Looking through films with (010) faces for a given electron affinity

The aim is to find, among 9 films with (010) faces, a crystal whose electron affinity is 4.35 eV within 0.09 eV. We calculate one candidate after another, using PBE in GPAW.

Before starting, we gather the mean nearest-neighbour distances of the candidates from earlier calculations, as shown in the table below.

| candidate | crystal structure | film | mean nearest-neighbour distance (Å) |
|---|---|---|---|
| AlGa3InAs5(010) | Cm | 4.1 Å | 2.4572 |
| Ge2N2O(010) | Cmc2_1 | 5.8 Å | 1.7876 |
| BaF2(010) | Pnma | 8.2 Å | 2.5848 |
| Pb3TeSeS(010) | Imm2 | 6.3 Å | 2.8432 |
| BaSeS(010) | Cc | 7.4 Å | 2.5820 |
| Ga2Se3(010) | – | 12 Å, Se at the surface | 2.4010 |
| CsGeBr2Cl(010) | Cm | 4.0 Å | 2.6859 |
| Ag2GeS3(010) | Cmc2_1 | 10.6 Å | 2.3139 |
| Li2ScBiS4(010) | C2/m | 3.8 Å | 2.4070 |

To choose the next candidate, we rely on a trend seen in earlier results for films with (010) faces: a larger mean nearest-neighbour distance mostly comes with a smaller electron affinity.

Our first choice is Ag2GeS3(010). Its electron affinity is 4.69 eV.

The value is too high. Li2ScBiS4(010) has a larger mean nearest-neighbour distance, namely 2.4070 Å, so it comes next, giving 2.95 eV.

Going by a linear estimate through the last two results, the target lies at a mean nearest-neighbour distance near 2.3321 Å. Among the remaining crystals, Ga2Se3(010) is closest with 2.4010 Å, and it gives 4.15 eV.

After three runs, the search stops without finding the crystal. The rule behind the search places its mean nearest-neighbour distance between 2.3139 Å and 2.4010 Å, and no candidate left untried has a value there. The nearest we came was Ga2Se3(010), with 4.15 eV.